# How the strain along [1-100] under uniaxial stress must be set to reach the wanted mean nearest-neighbour distance in AlP (wurtzite)

Find the strain along [1-100] under uniaxial stress that brings the mean nearest-neighbour distance of AlP (wurtzite) to 2.372 Å within 0.001 Å. Calculations use PBEsol in the unnamed code. The runs are restricted to -2, -1, 0, +1 and +2 %, and no other settings are available.

At 0 % the result is 2.366 Å. At present the value is too low. It is known that stretching a crystal usually moves its atoms apart, so the search moves to +2 %. This gives 2.372 Å. This falls within the tolerance, which ends the search.